Finding the share of In replaced by Al that gives InS (Pnnm) a chosen band gap

The share of In replaced by Al is adjusted until the band gap of InS (Pnnm) lies within 0.050 eV of 4.223 eV. Each run uses r2SCAN50 as implemented in VASP. The geometries used here come from an earlier relaxation with PBEsol. Only the settings 0, 25, 50, 75 and 100 % are accessible in the calculations.

The initial setting is 0 %. It gives 3.774 eV. The first run was made at an extreme setting. Its result was too low. This left only the settings on one side as candidates. The next choice was 50 %, which gave 4.621 eV. A linear estimate puts the target at roughly 27 %. The nearest setting, 25 %, gives 4.244 eV. The result meets the target of 4.223 eV within the tolerance. No further run is needed, and the search ends after three runs.

All runs are collected in the following table. They appear in the order in which they were carried out.

| share replaced (%) | band gap (eV) |
|---|---|
| 0 | 3.774 |
| 50 | 4.621 |
| 25 | 4.244 |